The task is to find the biaxial strain in the (100) plane at which GaInAsP (Pm) has a mean nearest-neighbour distance of 2.4355 Å, within 0.0010 Å. I use PBEsol in Quantum ESPRESSO for the calculations. Runs are available at -1.2, 0, +1.2 and +2.4 % and at no other setting.

I begin with 0 %, which yields 2.4263 Å.

The current result is too low. I use the fact that stretching a crystal usually moves its atoms apart to choose the side, and run +1.2 %. The result is 2.4350 Å.

At +1.2 % I get 2.4350 Å, which meets the target of 2.4355 Å. The search took two runs.